To find a crystal among 11 crystals that contain bismuth whose minimum direct gap equals 1.7 eV within 0.1 eV, we calculated the minimum direct gap candidate by candidate using PBEsol in VASP.

Earlier calculations provide the mean nearest-neighbour distance for each candidate, and these values are collected in the following table.

\begin{tabular}{lr}
\hline
candidate & mean nearest-neighbour distance (Å) \\
\hline
Ga2InBiO6 (R3) & 2.01 \\
KHf2BiO6 (Amm2) & 2.13 \\
CdBiS2Br (C2/m) & 2.64 \\
Na2VBiO6 (R3) & 2.00 \\
Bi4NClO4 (C2/m) & 2.30 \\
TaBiO4 (I4\_1/a) & 1.97 \\
NaBiS2 (I4\_1/amd) & 2.80 \\
Cs2InBiBr6 (Fm-3m) & 3.12 \\
ScBiO3 (P6\_3/mmc) & 2.23 \\
Ba2Bi2Se3O2 (C2/m) & 2.49 \\
NaBiS2 (R-3m) & 2.84 \\
\hline
\end{tabular}

Since earlier results for crystals that contain bismuth show that a smaller minimum direct gap is mostly found where the mean nearest-neighbour distance is larger, the search was directed accordingly. The initial calculation, for Bi4NClO4, gives 0.6 eV. As the value lies below the target, the search continued with TaBiO4, which has a smaller mean nearest-neighbour distance of 1.97 Å and gives 3.4 eV. Going by a linear estimate through the last two results, the target lies at a mean nearest-neighbour distance near 2.17 Å. Among the remaining crystals, KHf2BiO6 is closest with 2.13 Å, and it gives 3.9 eV. Unexpectedly in light of the rule of thumb, KHf2BiO6 brings the value further from the target, implying that more than the mean nearest-neighbour distance is involved. We then continued the search. As the value lies above the target, the search continued with ScBiO3, which has a larger mean nearest-neighbour distance of 2.23 Å and gives 1.7 eV. The crystal thus meets the target of 1.7 eV within the tolerance and is the one the search was aimed at.